The question is which of 11 crystals that contain selenium has a minimum direct gap of 0.456 eV, within 0.050 eV. To answer it, the minimum direct gap is calculated with r2SCAN in VASP 6.6.1, one candidate after the other. The table lists the formation energy of each candidate, taken from earlier calculations.

| candidate | structure | formation energy (eV/atom) |
|---|---|---|
| B2SeC | I-42d | 0.021 |
| Cd5PbSe3S3 | P3m1 | -0.705 |
| Zn5Hg2Te6Se | Imm2 | -0.477 |
| Al2AgAsSe2 | I-4m2 | -0.680 |
| Ge6Sn2TeSe7 | Pm | -0.205 |
| Zn3Cd2Se2S3 | R3m | -0.843 |
| PtPb3Te2Se2 | Pm | -0.419 |
| Ge6Te2SeS3 | C2/m | -0.074 |
| Cd4Te3Se | P-4m2 | -0.599 |
| Mg3Zn3Cd2Se8 | Cmm2 | -1.045 |
| RuPSe | P2_1/c | -0.537 |

Earlier results for crystals that contain selenium show that those with a higher formation energy mostly have a smaller minimum direct gap. This guides the choice of candidates.

Calculating Cd5PbSe3S3 first gives a minimum direct gap of 1.343 eV. Since the value is too high, we turn to Ge6Sn2TeSe7, with a higher formation energy of -0.205 eV/atom. The result is 0.451 eV. The result is close enough to 0.456 eV, so this crystal is the one the search was looking for.